**Crystals with the wurtzite structure and the search for a wanted minimum direct gap**

Among 9 crystals with the wurtzite structure, we seek a minimum direct gap of 2.7 eV, allowing a deviation of 0.2 eV. Calculations with PBE in FLEUR proceed one candidate at a time. The crystal structures used here come from an earlier relaxation with PBEsol. We know the mean atomic mass of all candidates in advance, as the table below shows.

```
candidate  mean atomic mass (u)
BeO                          13
AgI                         117
SiSn                         73
CdS                          72
MgSe                         52
AlAs                         51
CuH                          32
ZnSe                         72
LiCl                         21
```

The choice of the next candidate follows a trend seen in earlier results for crystals with the wurtzite structure: a higher mean atomic mass mostly comes with a smaller minimum direct gap. For CdS, our first candidate, the calculation yields 1.2 eV. We are below the target and move to MgSe, whose mean atomic mass of 52 u is lower. This gives 2.7 eV. Here the result agrees with the target of 2.7 eV, which identifies this crystal as the one sought.